### Finding the biaxial strain in its plane at which Ge2TeSe (single layer) reaches a target film height

For Ge2TeSe (single layer), I determine with PBEsol calculations in GPAW the biaxial strain in its plane at which the film height comes to 2.837 Å within 0.004 Å. I could only run calculations at -1.5, -0.75, 0, +0.75 and +1.5 %, so the answer is restricted to these settings.

At 0 %, the first calculation yields 2.846 Å.
This is too high, and a single run does not show which direction to take, so I run a second calculation at −1.5 %. It gives 2.889 Å.
As the last step moved away from the target, the next run is at +0.75 %, on the other side. The result is 2.825 Å.
The search ended without a match. Between the adjacent settings 0 % and +0.75 %, the result passes through 2.837 Å, but neither run falls within the tolerance. Of the two, 0 % comes closest with 2.846 Å. Interpolating linearly, I estimate that the target corresponds to about +0.32 %.